This section looks for a crystal among 12 crystals of three elements whose mean nearest-neighbour distance is 2.64 Å, within 0.03 Å. Candidates are calculated one after another with LDA in SIESTA.

Already available for all candidates is the mean atomic mass, given in this table.

| candidate | structure | mean atomic mass (u) |
|---|---|---|
| MgGeP2 | I-42d | 39.7 |
| LiAgGe | P6_3/mmc | 62.5 |
| LiNbO3 | R3c | 29.6 |
| CoPdO2 | R-3m | 49.3 |
| Hg6SeS5 | P3m1 | 120.2 |
| Cd2Sb2Te5 | P-3m1 | 122.9 |
| Pt2SiGe | Pmn2_1 | 122.7 |
| Cd6TeSe5 | R3 | 99.7 |
| CdHg2S3 | P3m1 | 101.6 |
| NaBiS2 | P4/mmm | 74.0 |
| AlGa3O6 | R3 | 33.2 |
| W4Te7Se | P3m1 | 142.3 |

Guided by earlier results for crystals of three elements, the search assumes that a higher mean atomic mass mostly means a larger mean nearest-neighbour distance.

For MgGeP2, the first candidate, the result is 2.38 Å. The result falls short of the target. Moving to a higher mean atomic mass, the next candidate is NaBiS2 (74.0 u), which gives 2.74 Å. The last two results, joined by a straight line, point to a mean atomic mass near 64.5 u. Next is LiAgGe, whose mean atomic mass of 62.5 u is the closest remaining. The result is 2.65 Å. This crystal is the one that was looked for, found after three runs.